## Search for a wanted Young's modulus among crystals of space group Cmmm that contain nitrogen

This memo describes a search among 12 crystals of space group Cmmm that contain nitrogen for a crystal whose Young's modulus is 296.13 GPa, within 4.00 GPa. Each candidate is calculated in turn with MACE-MPA-0 in MACE 0.3.16. Earlier calculations give the volume per atom of each candidate, as listed below.

```
candidate  volume per atom (Å³)
Ti2NbN3                    10.0
ScAlGa2N4                   9.9
ZrV3N4                      9.5
Ti2Cr2CN3                   8.7
Zr3HfC2N2                  12.4
Sc4AlInN6                  11.3
Zr6CN5                     12.3
ZrHf3N4                    11.8
Sc5InN6                    11.7
Ti3NbN4                     9.9
V4CN3                       8.7
Zr3VN4                     11.4
```

Earlier results for crystals of space group Cmmm that contain nitrogen show that those with a larger volume per atom mostly have a higher Young's modulus. This guides the choice of candidates.

We start with Zr3HfC2N2, which gives 454.82 GPa. Since the value is too high, the next choice is Ti2Cr2CN3, with a smaller volume per atom of 8.7 Å³. The result is 297.21 GPa. The result lies within the tolerance, which makes this the crystal the search set out to find.